Among 8 films with (001) faces that contain silicon I want to find one with a work function of 3.3 eV, within 0.1 eV. The work function is computed with r2SCAN in VASP for one candidate after another. Earlier calculations give me the mean nearest-neighbour distance for each candidate, as follows.

| candidate | crystal structure | film | mean nearest-neighbour distance (Å) |
|---|---|---|---|
| Ta2NbSi6(001) | C222 | 13.1 Å | 2.580 |
| Ta3Si5Ge(001) | C2 | 6.6 Å | 2.591 |
| SrSi2(001) | P4_132 | 4.9 Å | 2.609 |
| FeSi(001) | P2_13 | 11.1 Å | 2.290 |
| CoNiSi2(001) | P2_1 | 8.8 Å | 2.290 |
| IrSi(001) | P2_13 | 9.5 Å | 2.420 |
| TiTa2Si3Ge3(001) | C2 | 6.7 Å | 2.581 |
| W2MoSi6(001) | C222 | 6.6 Å | 2.512 |

For films with (001) faces that contain silicon, I know from earlier results that the work function mostly falls as the mean nearest-neighbour distance rises. Where I need a smaller work function, I pick a candidate whose mean nearest-neighbour distance is larger.

1. For CoNiSi2(001), the first candidate, I find 4.8 eV.
2. The result is too high. The next candidate should have a larger mean nearest-neighbour distance, so I take SrSi2(001), with 2.609 Å, and obtain 3.3 eV.

This is close enough to the target of 3.3 eV, so I stop here with this crystal after two runs.